Finding the pressure that gives TiFe (CsCl type) a target mean nearest-neighbour distance

Using PW91 in VASP, we looked for the pressure at which the mean nearest-neighbour distance of TiFe (CsCl type) equals 2.537 Å to within 0.002 Å. Because runs can only be done at 0, 2, 4 and 8 GPa, the question has to be settled at one of these settings.

At 0 GPa, the first calculation yields 2.555 Å. Our current value is too high. Physics points the way here: pressure usually brings the atoms closer together. Following that, we moved to 4 GPa and obtained 2.538 Å. With that, the result sits within the tolerance of the target, and the search closes after two runs.